This search covers 13 crystals of the CsCl type and targets a maximum zone-centre phonon frequency without LO shift of 116 cm⁻¹ within 7 cm⁻¹. The maximum zone-centre phonon frequency without LO shift is calculated for each candidate in turn, with PET-MAD-S 1.6 in UPET.

Earlier calculations provide the following volumes per atom for the candidates.

| candidate | volume per atom (Å³) |
|---|---|
| HfRu | 17.0 |
| YCd | 26.1 |
| NbRu | 15.9 |
| TiRu | 14.5 |
| GaCo | 11.4 |
| CdAu | 18.8 |
| LiAg | 15.6 |
| ZrRu | 17.5 |
| NbW | 17.0 |
| AgRu | 15.2 |
| ZnNi | 11.5 |
| AlNi | 11.7 |
| TiV | 15.2 |

Earlier results for crystals of the CsCl type show that those with a larger volume per atom mostly have a lower maximum zone-centre phonon frequency without LO shift, which guides our choice among them. The first candidate is LiAg, with a maximum zone-centre phonon frequency without LO shift of 319 cm⁻¹. The value is above the target. The next candidate should have a larger volume per atom. CdAu has 18.8 Å³, and it gives 113 cm⁻¹. The search ends here, since this crystal is the one that matches 116 cm⁻¹.